CdSiGe2Te5 (P3m1): determination of the biaxial strain in the (0001) plane required for a specified volume per atom

We require the biaxial strain in the (0001) plane that brings the volume per atom of CdSiGe2Te5 (P3m1) to 25.691 Å³ (tolerance 0.006 Å³). Runs were made with SIESTA 5.4.2 at the LDA level. The settings that can be calculated are -2.4, -1.6, -0.8 and 0 %. Values in between cannot be run.

A first calculation at 0 % yields 25.804 Å³. It is known that stretching a crystal usually gives it more volume. As the present value is too high, the next run uses -0.8 %, which returns 25.756 Å³. The last two runs, joined by a straight line, point to about -1.88 %. The run at -1.6 %, the nearest available, gives 25.736 Å³. Moving the right way, but not far enough: the search continued to -2.4 %, giving 25.689 Å³. The result is within tolerance of the target of 25.691 Å³, and the search closes here.

For reference, all runs are tabulated below in chronological order.

```
strain (%)	volume per atom (Å³)
0	25.804
-0.8	25.756
-1.6	25.736
-2.4	25.689
```